This search seeks the strain along [010] under uniaxial stress for which Mo4Te3S5 (Pm) has a density of 6.449 g/cm³, with a tolerance of 0.006 g/cm³. Each run is a PBE+D3(BJ) calculation performed in GPAW 26.7.0. Calculations are available only at the following settings: 0, +1, +2 and +3 %.

Starting at 0 %, one obtains 6.489 g/cm³. So far the value is too high. It is known that stretching a crystal usually lowers its density. The search therefore moves to +1 %, and the result is 6.448 g/cm³.

This value satisfies the tolerance, and the search therefore ends. An interpolation between runs places the exact value of 6.449 g/cm³ at approximately +0.98 %.